At which biaxial strain in the (001) plane does the density of Hf2SiSnO8 (I-4m2) come to 6.98 g/cm³, within 0.01 g/cm³? We answer this with calculations using SevenNet-l3i5 in SevenNet. We restrict the calculations to the settings 0, +1, +2 and +3 %, since the setup admits no others.

The first run, at 0 %, gives 7.17 g/cm³. So far the value is too high. We know that stretching a crystal usually lowers its density. The next run therefore uses +2 % and returns 6.97 g/cm³. With this result inside the tolerance around the target of 6.98 g/cm³, the search concludes after two runs.